**Candidates among crystals that contain hafnium for a set formation energy**

The search covers 8 crystals that contain hafnium. The goal is a formation energy within 0.10 eV/atom of −3.59 eV/atom, computed with PBEsol in SIESTA for one candidate after another. The mean nearest-neighbour distance of every candidate is known from earlier calculations and listed below.

| candidate | mean nearest-neighbour distance (Å) |
|---|---|
| HfVP2 (Imm2) | 2.45 |
| ZrHf6C7 (R-3m) | 2.31 |
| ZrHf5N6 (C2/m) | 2.24 |
| HfInAu (half-Heusler) | 2.76 |
| Zr3Hf2O10 (C2/m) | 2.18 |
| Zr3HfCr2N6 (P-3m1) | 2.19 |
| Hf3Si2GeN8 (Pm) | 1.85 |
| HfO2 (Pca2_1) | 2.05 |

The choice follows a trend from earlier results for crystals that contain hafnium: where the mean nearest-neighbour distance is larger, the formation energy is mostly higher as well.

1. The search starts with Zr3HfCr2N6, which yields −1.43 eV/atom.
2. Since the value exceeds the target, we pick HfO2, with a smaller mean nearest-neighbour distance of 2.05 Å. Its result is −3.71 eV/atom.
3. This is too low, so the next candidate has a larger mean nearest-neighbour distance: Zr3Hf2O10, at 2.18 Å. It gives −3.62 eV/atom.

The result meets the target, so this crystal ends the search.